Which of 9 crystals of space group Fm-3m has a longitudinal speed of sound of 5.2 km/s, within 0.2 km/s? Candidates are calculated one at a time with SevenNet-0 in SevenNet.

The table lists the mean nearest-neighbour distance for each candidate, taken from earlier calculations.

```
candidate	mean nearest-neighbour distance (Å)
K2SiF6	1.991
CaV2O6	1.966
Ca2MgSO6	1.927
Ba2TiRuO6	2.180
Li3Y	3.133
K2NbSbO6	2.188
ZrV3	2.736
Ca6GeSnO2	2.594
BaCaHf2O6	2.250
```

Earlier results for crystals of space group Fm-3m indicate that those with a larger mean nearest-neighbour distance mostly have a lower longitudinal speed of sound, and the search uses this.

ZrV3 comes first and gives 4.9 km/s. Next, with a smaller mean nearest-neighbour distance: Ca6GeSnO2 (2.594 Å), giving 5.3 km/s. With this crystal the target 5.2 km/s is met, and the search ends after two runs.